# Searching manganese-doped crystals for a target change in volume per atom

Which of 10 manganese-doped crystals has a change in volume per atom of 0.54 %, within 0.08 %? The change in volume per atom is calculated for one candidate at a time. The calculations use CHGNet 0.3.0 in the chgnet package.

The distance to the site's neighbours of every candidate is known from earlier calculations. Here they are.

| candidate | crystal structure | defect | mean distance to neighbours (Å) |
|---|---|---|---|
| PbS | rock salt | Mn-doped, cell of 32 atoms | 2.6704 |
| Li2TaNbO6 | R3 | Mn-doped, cell of 40 atoms | 2.2217 |
| AlCuO2 | R-3m | Mn-doped, cell of 28 atoms | 1.9746 |
| LiGa4Ru | P4/mmm | Mn-doped, cell of 24 atoms | 2.5701 |
| Fe5Si3 | P6_3/mcm | Mn-doped, cell of 32 atoms | 2.3747 |
| Al6NiRu | P-6m2 | Mn-doped, cell of 32 atoms | 2.5969 |
| Fe3O4 | Fd-3m | Mn-doped, cell of 28 atoms | 2.0674 |
| CdS | wurtzite | Mn-doped, cell of 36 atoms | 2.4249 |
| CuAgHgSnS4 | I-4 | Mn-doped, cell of 64 atoms | 2.4291 |
| FeNi3 | Cu3Au type | Mn-doped, cell of 32 atoms | 2.4974 |

Earlier results for manganese-doped crystals show a trend. Those with a larger distance to the site's neighbours mostly have a smaller change in volume per atom. This guides the choice.

Start with Mn-doped Fe3O4. The calculation gives 2.71 %. Too high. The next candidate needs a larger distance to the site's neighbours. That is Mn-doped CuAgHgSnS4, at 2.4291 Å. Its result is 0.72 %. The last two results define a straight line. That line meets the target at a distance to the site's neighbours near 2.4618 Å. So Mn-doped FeNi3 is next, at 2.4974 Å. It yields 0.24 %. In all, three runs were made. None of them gave the wanted crystal. By the rule that guided the search, its distance to the site's neighbours should be between 2.4291 Å and 2.4974 Å. No untried candidate has a distance to the site's neighbours in that range. The closest value, 0.72 %, was found for Mn-doped CuAgHgSnS4.